The question here is which strain along [100] under uniaxial stress brings the transverse strain of Mg2SiGeN4 (Pc) to 0.41 %, with a tolerance of 0.04 %. The runs were done with LDA in CP2K 2026.2. We can run the calculations at -2, -1, +1 and +2 %, and at no other settings.

Starting at -1 %, we get 0.19 %. So far the result is too low, and a crystal that is stretched in one direction usually shrinks across it. That points to -2 % as the next setting. It gives 0.42 %. That is close enough to the target of 0.41 %, and the search stops. An interpolation between the runs puts the exact value of 0.41 % at about -1.96 %.